**Searching films with (11-20) faces that contain arsenic for a wanted surface energy**

Which of 11 films with (11-20) faces that contain arsenic has a surface energy of 0.41 J/m², within 0.02 J/m²? To find out, we calculate the surface energy with SevenNet-l3i5 in SevenNet, one candidate at a time. For each candidate, the mean nearest-neighbour distance is known from previous calculations. These values are collected here.

| candidate | crystal structure | film | mean nearest-neighbour distance (Å) |
|---|---|---|---|
| GaInSbAs(11-20) | P3m1 | 6.6 Å | 2.56 |
| Al4AsP3(11-20) | R3m | 9.8 Å | 2.37 |
| GaIn2As3(11-20) | P3m1 | 4.2 Å | 2.55 |
| Al5As3P2(11-20) | R3m | 8.0 Å | 2.40 |
| In3SbAsP(11-20) | P3m1 | 8.7 Å | 2.67 |
| Ga2SbAs(11-20) | R3m | 4.2 Å | 2.48 |
| AlGa2As2P(11-20) | P3m1 | 10.0 Å | 2.41 |
| In2SbAs(11-20) | P3m1 | 4.5 Å | 2.71 |
| Al2Ga3As4P(11-20) | R3m | 6.0 Å | 2.43 |
| Al3In2As3P2(11-20) | R3m | 8.2 Å | 2.45 |
| In3Sb2As(11-20) | P3m1 | 4.5 Å | 2.76 |

Among films with (11-20) faces that contain arsenic, earlier results show that the surface energy is mostly lower when the mean nearest-neighbour distance is larger. This guided which candidate we tried. First we calculate AlGa2As2P(11-20), which gives 0.63 J/m². We need to bring the value down, so the next crystal should have a larger mean nearest-neighbour distance. We pick GaInSbAs(11-20) (2.56 Å) and get 0.40 J/m². That matches the target of 0.41 J/m², and so this crystal is the one sought. The search took two runs in total.